Picking a crystal by its minimum direct gap from crystals of three elements

Which of 8 crystals of three elements has a minimum direct gap of 0.6 eV, within 0.1 eV? The minimum direct gap is calculated with PBE in GPAW, one candidate at a time. Relaxation of the structures had been done earlier, with PBEsol. The mean atomic mass of each candidate is already known:

| candidate | mean atomic mass (u) |
|---|---|
| GeTe2O6 (P2_1/c) | 47.09 |
| Zr3HfO8 (P-42m) | 48.35 |
| Sc2AsN (Cm) | 44.71 |
| Si3GeO8 (C2/m) | 23.74 |
| MgZn3Te4 (I-42m) | 91.36 |
| Cu2AuI3 (P3m1) | 117.46 |
| Zn3CdS4 (Pm) | 54.60 |
| AlGa7N8 (P3m1) | 39.19 |

In earlier results for crystals of three elements, mean atomic masses and minimum direct gaps mostly move in opposite directions: a higher mean atomic mass, a smaller minimum direct gap. The selection follows this trend. First run: MgZn3Te4, giving 1.5 eV. The value exceeds the target, so the next candidate has a higher mean atomic mass. Cu2AuI3, at 117.46 u, gives 0.6 eV. This is the crystal that was looked for. Total: two runs.